The target is a defect formation energy of 2.8 eV, within 0.2 eV, and the candidates are 13 indium vacancies. Calculations with PBEsol in VASP 6.6.1 are run for one candidate after another. The following table gives the outward shift of the neighbours of the candidates, as obtained in earlier calculations.

| candidate | crystal structure | defect | mean outward shift of neighbours (Å) |
|---|---|---|---|
| Al3GaIn2N6 | Cm | In vacancy (site 2 of 2), cell of 35 atoms | 0.07 |
| Al3In2As5 | Imm2 | In vacancy, cell of 29 atoms | -0.38 |
| In2Ni | antifluorite | In vacancy, cell of 23 atoms | 0.07 |
| GaIn2Te2Se | P3m1 | In vacancy (next to 6 Te), cell of 23 atoms | 0.01 |
| In3SbAs2 | Cm | In vacancy (site 1 of 6), cell of 23 atoms | -0.62 |
| GaInN2 | P3m1 | In vacancy (site 2 of 3), cell of 35 atoms | 0.08 |
| In5AsP4 | Cm | In vacancy (site 4 of 5), cell of 29 atoms | -0.27 |
| AlGaInN3 | P3m1 | In vacancy (site 2 of 2), cell of 35 atoms | 0.03 |
| GaIn2Sb3 | P3m1 | In vacancy (site 1 of 2), cell of 23 atoms | -0.45 |
| InAlN2 | Cm | In vacancy (site 1 of 3), cell of 35 atoms | 0.12 |
| GaIn5P6 | P-4m2 | In vacancy (site 3 of 3), cell of 23 atoms | -0.22 |
| Mg2AlIn3O8 | R-3m | In vacancy, cell of 27 atoms | 0.15 |
| AlInCu2O4 | R-3m | In vacancy, cell of 31 atoms | 0.09 |

Previous results for indium vacancies point to a common trend, in which candidates with a larger outward shift of the neighbours mostly have a higher defect formation energy. This trend is used to pick the next candidate.

1. The first calculation is for the In vacancy in AlInCu2O4. Its defect formation energy comes out as 5.2 eV.
2. The last result exceeds the target, so the In vacancy in GaIn5P6 is calculated next, with a smaller outward shift of the neighbours of -0.22 Å. It gives 4.3 eV.
3. The result is above the target. The search therefore moves to a crystal with a smaller outward shift of the neighbours, the In vacancy in Al3In2As5 (-0.38 Å), which gives 3.4 eV.
4. From the last two points, a straight line predicts an outward shift of the neighbours of roughly -0.49 Å. The nearest remaining crystal is the In vacancy in GaIn2Sb3, with -0.45 Å. It yields 2.1 eV.

At this point the workflow stops. The rule used to choose candidates, together with the results gathered, places the wanted outward shift of the neighbours between -0.45 Å and -0.38 Å. None of the candidates not yet computed has a value in that interval, so no further run is started. The nearest result was that of the In vacancy in Al3In2As5, 3.4 eV.